## BaSnO3 (R-3): pressure required for a given lattice parameter a

Calculations with rigid-ion Morse in LAMMPS are used to find the pressure at which the lattice parameter a of BaSnO3 (R-3) equals 5.564 Å to within 0.009 Å. Only 0, 5, 10 and 15 GPa are available as settings for the runs.

The first run, at 0 GPa, gives 5.633 Å. Status: the value is too high. It is known that pressure usually shortens the lattice parameters. Setting 10 GPa lies on the side this indicates, and its result is 5.506 Å. A straight line through the last two runs reaches the target at about 5.4 GPa. The nearest available setting, 5 GPa, gives 5.563 Å. 5 GPa gives 5.563 Å, which is within tolerance. The search is complete after three runs.